### A prescribed mean nearest-neighbour distance for LiInSe2 (R3m) and the share of In replaced by Ga required to reach it

For LiInSe2 (R3m), the share of In replaced by Ga is sought at which the mean nearest-neighbour distance amounts to 2.4351 Å, with a tolerance of 0.0070 Å. Calculations with PBE in GPAW 26.7.0 serve to find it. The settings open to calculation are restricted to 0, 25, 50, 75 and 100 %.

A first calculation is made at 0 %, giving 2.5514 Å. A value that is too high was obtained in the first run, which used the end point of the range of settings. The remaining settings all lie on one side of it, and 50 % is taken next. It gives 2.4548 Å. Although the value moved towards the target, it did not reach it. The setting is therefore taken further, to 100 %, which gives 2.4127 Å. From a straight line through the two most recent results, the target is expected at about 73 %. At 75 %, the closest setting available, 2.4325 Å is obtained. The deviation from the target of 2.4351 Å is within the tolerance, so the search stops here, after four runs in all.

The complete set of runs discussed above is given in the table that follows, arranged in the order of execution.

```
share replaced (%)  mean nearest-neighbour distance (Å)
0                                                2.5514
50                                               2.4548
100                                              2.4127
75                                               2.4325
```